The question is which of 10 crystals that contain aluminium reaches a band gap of 1.0 eV to within 0.1 eV. Candidates are calculated one after another with PBE+D3 in GPAW 26.7.0. No relaxation was performed at this stage. The structures had already been relaxed with PBE.

Known mean atomic mass of the candidates:

```
candidate,mean atomic mass (u)
AlGa2InO6 (R3),37.72
AlGaO3 (C2/m),28.94
AlInAs2 (R3m),72.91
Al2Ga2InAs2P3 (Cm),55.10
Al2Ga3As4P (Cm),59.38
InAlSb2 (R3m),96.33
AlB3N4 (P3m1),14.43
Al2PN (R3m),24.74
Al7Sb4P3 (C2),54.92
Al2SbAs (R3m),62.66
```

The choice is guided by earlier results for crystals that contain aluminium: in most of them, a higher mean atomic mass is accompanied by a smaller band gap.

The search starts with Al2SbAs, which gives 0.4 eV. Since the value lies below the target, Al7Sb4P3 is chosen for its lower mean atomic mass of 54.92 u. Its result is 1.2 eV. The last two results, taken on a straight line, point to a mean atomic mass of about 56.85 u. The next candidate is therefore Al2Ga2InAs2P3 (55.10 u), giving 1.3 eV. The result for Al2Ga2InAs2P3 moved away from the target, contrary to the working rule, so the mean atomic mass is not all that counts. The search continues. Since the value lies above the target, Al2Ga3As4P is chosen for its higher mean atomic mass of 59.38 u. Its result is 1.0 eV. This is the crystal that was sought, and the search ends.